It is to be determined at which biaxial strain in the (100) plane a minimum direct gap of 2.92 eV ± 0.01 eV is obtained for PbTiO3 (P4mm). mBJ calculations are run in VASP for this. The crystal structures had been relaxed with PBEsol before these calculations. The runs are restricted to -1.5, -0.75, 0, +0.75 and +1.5 %.

First, +0.75 % is tried. This gives 2.86 eV. The result is too low, and the direction cannot be told from a single run. At 0 %, 2.80 eV is then found.

A straight line through the last two runs reaches the target at about +1.50 %. The nearest available setting, +1.5 %, gives 2.92 eV. Since the tolerance is satisfied, the search stops at this point, after three runs.